Target: a maximum zone-centre phonon frequency without LO shift of 218 cm⁻¹, within 20 cm⁻¹, among 10 crystals of three elements. Candidates are calculated sequentially with PBEsol in CP2K.

The bulk modulus of each candidate is known from earlier calculations and is listed below.

```
candidate	structure	bulk modulus (GPa)
HfSiS4	I4_1/amd	94.8
Al3P2N	P3m1	98.3
WMoN2	P3m1	302.4
Sr3ZnO4	Pm-3m	100.0
Cd4HgTe5	R3m	42.3
LiZnP	half-Heusler	69.8
HfNiSi	half-Heusler	166.7
W2SiB	P-6m2	266.1
AlAgTe2	P3m1	55.7
Sc2GeTe4	I-4m2	52.7
```

The search draws on a trend seen in earlier results for crystals of three elements, where a higher bulk modulus mostly comes with a higher maximum zone-centre phonon frequency without LO shift. The first candidate is W2SiB, with a calculated maximum zone-centre phonon frequency without LO shift of 704 cm⁻¹. As the value exceeds the target, a crystal with a lower bulk modulus is chosen next. This is AlAgTe2, at 55.7 GPa, and the result is 283 cm⁻¹. The result lies above the target. We therefore move to a lower bulk modulus and try Cd4HgTe5 (42.3 GPa), which gives 161 cm⁻¹. Since the value is too low, Sc2GeTe4 is tried next because of its higher bulk modulus of 52.7 GPa. Its result is 225 cm⁻¹. The value is close enough to 218 cm⁻¹, so this is the crystal required.